At which biaxial strain in the (001) plane does the strain normal to the plane of SiGe9 (I-4m2) come to -1.9 %, within 0.2 %? We answer this with PBEsol calculations in CP2K. Calculations can be run at -2.4, -1.2, +1.2 and +2.4 % and at no other settings.

We start at -2.4 % and obtain 1.7 %.

It is known that a crystal that is stretched in a plane usually gets thinner across it. With the value too high, the next setting is -1.2 %, and it gives 0.9 %.

A straight line through the last two runs reaches the target at about +3.0 %. The nearest available setting, +2.4 %, gives -1.9 %.

This is within tolerance of the target, so the search ends.